The task is to find, among 9 crystals that contain nitrogen, a crystal with a maximum zone-centre phonon frequency without LO shift of 1199 cm⁻¹ within 10 cm⁻¹. We calculate one candidate after another with PET-MAD-S 1.6, using UPET 0.3.1.

The following table shows the mean nearest-neighbour distance of the candidates, which earlier calculations provide.

| candidate | structure | mean nearest-neighbour distance (Å) |
|---|---|---|
| NaTiCuN2 | P-4m2 | 2.124 |
| Zr4Hf3N7 | C2/m | 2.260 |
| VMoN2 | Imm2 | 2.116 |
| Nb2W2CN3 | P3m1 | 2.175 |
| Hf2TiTaN2 | Amm2 | 2.126 |
| In2B3N5 | C2 | 1.609 |
| YGa5N6 | P3m1 | 1.970 |
| HfTi2NbN4 | P4mm | 2.116 |
| GaN | wurtzite | 1.945 |

To choose the next candidate, I rely on earlier results for crystals that contain nitrogen: those with a larger mean nearest-neighbour distance mostly have a lower maximum zone-centre phonon frequency without LO shift. We start with HfTi2NbN4, whose maximum zone-centre phonon frequency without LO shift comes out at 600 cm⁻¹. This is below the target, so we pick a crystal with a smaller mean nearest-neighbour distance next: In2B3N5, with a mean nearest-neighbour distance of 1.609 Å. It gives 1206 cm⁻¹. The search stops here, after two runs, because this crystal meets the target closely enough.